# Selecting from crystals of four elements by density

The aim is to find which of 15 crystals of four elements has a density of 7.06 g/cm³, to within 0.10 g/cm³. The density is calculated for one candidate at a time with PBE+D3(BJ) in GPAW 26.7.0.

Each candidate's mean atomic mass is available beforehand and is given in the table.

| candidate | mean atomic mass (u) |
|---|---|
| ScNbP2Cl2 (Pm) | 45.1 |
| Cr2SiGeTe6 (R3) | 97.0 |
| BiSb3Te2Se4 (Pm) | 114.5 |
| Ti2WMoS8 (Pmm2) | 52.7 |
| Bi3SbTe3S3 (Cm) | 122.8 |
| NaSbTeSe (Pmn2_1) | 87.8 |
| Al8Te3Se3S2 (Pm) | 56.2 |
| Ti2NbMoS8 (P-6m2) | 45.1 |
| W2MoSeS5 (Cm) | 78.1 |
| W2Mo2SeS7 (P3m1) | 71.9 |
| VWP2Cl2 (P-6m2) | 61.3 |
| Sc2Bi2As3I3 (C2/m) | 111.3 |
| W3MoTe2Se6 (Pmm2) | 114.7 |
| HfPtSe2S2 (C2/m) | 99.3 |
| BiSbTeSe2 (R3m) | 123.3 |

Candidates are picked using a trend seen in earlier results for crystals of four elements, where a higher mean atomic mass mostly goes with a higher density.

Starting with Sc2Bi2As3I3, the result is 6.37 g/cm³. As the result is too low, the search moves to a higher mean atomic mass, choosing BiSbTeSe2 (123.3 u). This gives 7.11 g/cm³. This crystal is therefore the one that was looked for, and no further candidates need checking.